Using PET-OMAD-S+D3(BJ) in UPET, we calculated the longitudinal speed of sound for one candidate at a time in order to find which of 9 crystals that contain selenium reaches 3.89 km/s within 0.03 km/s.

Below, the candidates are listed together with their previously known mean atomic mass.

| candidate | structure | mean atomic mass (u) |
|---|---|---|
| Mg5Te3Se2 | I-4m2 | 66.23 |
| BaSeS | Cc | 82.79 |
| MgZnCd2Se4 | Amm2 | 78.80 |
| Zn3Te2Se | P3m1 | 88.39 |
| ZrHfSi2Se2 | Imma | 80.64 |
| ZnHgSe2 | P3m1 | 105.98 |
| ZnCd3Se4 | Cm | 89.81 |
| Zn3TeSe2 | P6_3mc | 80.28 |
| Mg2Cd2Te3Se | Fmm2 | 91.90 |

Among crystals that contain selenium, earlier results show that a higher mean atomic mass generally goes with a lower longitudinal speed of sound. This trend guided the choice of candidates.

1. The initial candidate was Mg2Cd2Te3Se, whose longitudinal speed of sound came out at 3.42 km/s.
2. The result lies below the target. The next candidate, BaSeS, has a lower mean atomic mass (82.79 u) and gave 3.12 km/s.
3. BaSeS did not follow the expected trend and moved the result away from the target. Since the mean atomic mass evidently does not account for everything, further candidates were calculated. With the result below the target, the search moved to Mg5Te3Se2, whose mean atomic mass is lower at 66.23 u, and obtained 3.89 km/s.

This crystal thus satisfies the target of 3.89 km/s and concludes the search.